### A search over the share of O replaced by N for a target lattice parameter b in SnSiO4 (Cmmm)

Here I looked for the share of O replaced by N that gives SnSiO4 (Cmmm) a lattice parameter b of 6.437 Å, allowing a deviation of 0.004 Å. All runs used PBEsol in VASP 6.6.1. Since the calculations can only be done at 0, 6.25, 12.5 and 25 %, the question really comes down to which of these settings gets closest.

Starting at 12.5 %, the value is 6.479 Å.

Too high so far. To see which way the value moves, a second run was made at 25 %, with the result 6.516 Å.

That step went the wrong way, so the next run is at 0 %, on the other side. It gives 6.437 Å.

This is close enough to the target of 6.437 Å, and the search ends after three runs.